## Tuning the lattice parameter a of AlBN2 (R3m) by pressure

The aim was to find the pressure at which the lattice parameter a of AlBN2 (R3m) came to 2.8640 Å, within 0.0020 Å. The runs used PET-OMat-S in UPET. Only a fixed set of settings was available for the simulations: 0, 2.5, 5 and 10 GPa.

The first run, at 10 GPa, gave 2.8250 Å.
The value so far was too low. Since pressure usually shortens the lattice parameters, the next run used 5 GPa, which gave 2.8444 Å.
Fitting a straight line to the last two runs gave an estimate of about −0.1 GPa. The closest available setting was 0 GPa, and it yielded 2.8653 Å.
With that, the target of 2.8640 Å was met, and the search stopped.

For reference, the runs appear below in the sequence in which they were performed.

| pressure (GPa) | a (Å) |
|---|---|
| 10 | 2.8250 |
| 5 | 2.8444 |
| 0 | 2.8653 |